So, for VO (rock salt): which share of O replaced by N brings its density of states near the Fermi level to 0.82 states/eV per atom, to within 0.01 states/eV per atom? We'll work it out with PBEsol+U, using the unnamed plane-wave code. We can only run it at 0, 50, 75 and 100 %, so those are the settings to pick from.

Starting at 100 %, we get 0.79 states/eV per atom. Here the first run already used the outermost setting and landed too low. With only one side left to try, we take 50 %, and the result is 0.93 states/eV per atom. Somewhere between 50 % and 100 % is where we want to be. At 75 %, which lies in that range, we get 0.86 states/eV per atom. The target of 0.82 states/eV per atom lies between the results for 75 % and 100 %, which are neighbouring settings, but neither one is within the tolerance. The closer of the two is 100 %, at 0.79 states/eV per atom. A straight line between the two results would hit the target at about 89 %.